Target volume per atom among crystals that contain gallium

We look among 9 crystals that contain gallium for a volume per atom of 11.6 Å³ within 0.6 Å³, calculating one candidate after another with WC in SIESTA. Already available for all candidates is the mean atomic mass:

| candidate | mean atomic mass (u) |
|---|---|
| Ga5InSb3AsP2 (Cm) | 80.5 |
| Ga5AsP4 (I-4m2) | 54.7 |
| Al3GaO6 (R3) | 24.7 |
| Al2Ga2As3P (Pm) | 56.1 |
| GaSb (wurtzite) | 95.7 |
| AlGa2 (fluorite) | 55.5 |
| GaAl3N4 (P-43m) | 25.8 |
| Ga2In3As3P2 (R3m) | 77.1 |
| Ga2AgAsS2 (I-4m2) | 64.4 |

For crystals that contain gallium, earlier results link a higher mean atomic mass mostly to a larger volume per atom. The next candidate is picked accordingly.

For Ga5AsP4, tried first, the volume per atom comes out at 21.0 Å³.

To come down, the search turns to a lower mean atomic mass: Al3GaO6 (mean atomic mass 24.7 u) yields 9.0 Å³.

A straight line through the last two results puts the target at a mean atomic mass of about 31.2 u. Nearest among those left is GaAl3N4 (25.8 u), which gives 10.8 Å³.

After three runs, the search ends without a match for 11.6 Å³. By the results and the guiding rule, the mean atomic mass should fall between 25.8 u and 54.7 u. No untried candidate has a mean atomic mass there. The nearest result was that of GaAl3N4, at 10.8 Å³.